We ask at which strain along [1-100] under uniaxial stress the band gap of Li2MnN2 (P-3m1) reaches 0.18 eV, within 0.01 eV. We answer this with PBEsol calculations in the unnamed plane-wave code. Calculations are available only at -1.5, -0.75, 0, +0.75 and +1.5 %.

We start at 0 %. This gives 0.25 eV. The first value is too high. To learn which way to move, we run at -0.75 %. This gives 0.21 eV. The last two runs define a straight line. This line meets the target at about -1.31 %. We use -1.5 %, the nearest available setting, and obtain 0.18 eV. It matches 0.18 eV within the tolerance. The search ends after three runs.